The task: among 14 crystals that contain aluminium, find one with a minimum direct gap of 4.996 eV, within 0.090 eV. Each candidate takes a PBEsol calculation in VASP 6.6.1, run one after another. The table below lists the mean nearest-neighbour distance of every candidate, taken from earlier calculations.

```
candidate      structure  mean nearest-neighbour distance (Å)
Al3InSb4             R3m                                 2.68
Al4GaAs3N2         I-4m2                                 2.22
Al3InN4           P6_3mc                                 1.93
KAlC2O6              R-3                                 1.49
YAl5N6              P2/m                                 2.04
Al4Sb3As            Amm2                                 2.57
Al2CuAgO4          P-6m2                                 1.91
AlGaCu2Te2Se2         C2                                 2.45
LaAlAu2O4           C2/m                                 1.99
Al3GaAsP3           Pmm2                                 2.38
Al5C3N          P6_3/mmc                                 1.96
Al2CdTe4             I-4                                 2.66
YAl3In2N6           P3m1                                 2.17
Ca2NbAlO6         P4/mmm                                 2.03
```

We can use a trend from earlier results: in crystals that contain aluminium, a larger mean nearest-neighbour distance usually comes with a smaller minimum direct gap. Starting with Al5C3N, we get a minimum direct gap of 2.051 eV. That is too low, so the next crystal should have a smaller mean nearest-neighbour distance: KAlC2O6, with 1.49 Å. It gives 5.039 eV. That matches 4.996 eV closely enough, and we have found our crystal.